This memo tracks a search over 11 zinc-doped crystals. Target substitution energy: 2.9 eV, within 0.2 eV. Runs use r2SCAN in VASP, one crystal at a time.

Earlier calculations give the distance to the site's neighbours of each candidate:

```
candidate   crystal structure                      defect  mean distance to neighbours (Å)
AlGa2As3               P6_3mc  Zn-doped, cell of 36 atoms                           2.4467
BaMg2Tl               Heusler  Zn-doped, cell of 32 atoms                           3.2068
BaAl4                  I4/mmm  Zn-doped, cell of 25 atoms                           2.6504
YAlN2                    R-3m  Zn-doped, cell of 28 atoms                           2.2868
AuPt3                    Cmmm  Zn-doped, cell of 32 atoms                           2.7687
ZrAl2                P6_3/mmc  Zn-doped, cell of 36 atoms                           2.6091
Ga2InP3                  P3m1  Zn-doped, cell of 24 atoms                           2.3783
AlInCu2O4                R-3m  Zn-doped, cell of 32 atoms                           2.1424
InF3                     R-3c  Zn-doped, cell of 32 atoms                           1.9620
Al4InAs2P3               Imm2  Zn-doped, cell of 30 atoms                           2.3969
Al2CdS4                   I-4  Zn-doped, cell of 35 atoms                           2.3239
```

Earlier results for zinc-doped crystals show that a larger distance to the site's neighbours mostly goes with a lower substitution energy. This guides the choice. The first run is on Zn-doped BaAl4. It gives -0.1 eV. Too low. Next is a crystal with a smaller distance to the site's neighbours: Zn-doped AlInCu2O4, at 2.1424 Å. It gives 4.2 eV. A straight line through the last two results puts the target at a distance to the site's neighbours of about 2.2960 Å. Of those left, Zn-doped YAlN2 comes nearest (2.2868 Å). It gives 4.1 eV. Too high. Next is a crystal with a larger distance to the site's neighbours: Zn-doped AlGa2As3, at 2.4467 Å. It gives 0.8 eV. The last two results, on a straight line, point to a distance to the site's neighbours of about 2.3449 Å. Zn-doped Al2CdS4 (2.3239 Å) is nearest and gives 2.9 eV. That matches the target of 2.9 eV. This is the crystal sought.